# Tuning the Fermi velocity of TiNbSiGe (Pmmm) by pressure

The aim of this series is to determine at which pressure the Fermi velocity of TiNbSiGe (Pmmm) reaches 4.71 ×10⁵ m/s, within 0.01 ×10⁵ m/s. Calculations with WC in FLEUR are used to answer this. Before the present calculations, PBE had been used to relax the crystal structures. Calculations can be carried out only at the following settings: 0, 2.5, 5 and 10 GPa.

The initial run was made at 0 GPa and produced 4.59 ×10⁵ m/s. The starting setting was the most extreme one available. Its value fell short of the target. Settings on the far side do not exist, so the search moved the other way. With 5 GPa, the value is 4.65 ×10⁵ m/s. A linear estimate from the last two results places the target at about 10.0 GPa. The run was made at 10 GPa, the closest setting available, and yielded 4.71 ×10⁵ m/s. The result is within the tolerance, so no further runs are required.